The aim is to find, among 15 crystals that contain cadmium, a crystal whose transverse speed of sound comes to 2.59 km/s within 0.04 km/s. The transverse speed of sound of one candidate at a time is calculated with PET-MAD-S 1.6 in UPET.

Earlier calculations supply the mean nearest-neighbour distance of the candidates, and the table below gathers these values.

```
candidate    structure  mean nearest-neighbour distance (Å)
ZnCdSi2As4         I-4                                2.411
Mg3Cd3Te5Se       P3m1                                2.760
LaCdHg2        Heusler                                3.180
Sc4ZnCdSe8          C2                                2.535
MgCd4Te3Se2      I-4m2                                2.730
Zn5Cd2Te7          R3m                                2.670
Al4Cd2Se5S3         Cm                                2.499
MgZnCd2S4         P3m1                                2.432
ZnCd4SeS4           Cm                                2.472
Zn2CdHgS4           Cm                                2.386
Cd5Te2SeS2         R3m                                2.628
CdZnS2          Pmc2_1                                2.387
Zn3Cd5Te8           Cm                                2.719
Mg3Zn5CdSe9       P31m                                2.487
Ba4CdSnAs4          Cm                                2.943
```

The choice of candidates followed a trend seen in earlier results for crystals that contain cadmium, where a larger mean nearest-neighbour distance mostly comes with a lower transverse speed of sound. The search starts with Ba4CdSnAs4, whose transverse speed of sound comes out at 1.85 km/s. To bring the value up, the search turns to Al4Cd2Se5S3, which has a smaller mean nearest-neighbour distance of 2.499 Å. Its result is 2.60 km/s. This crystal is the one that was looked for, and the search stopped here.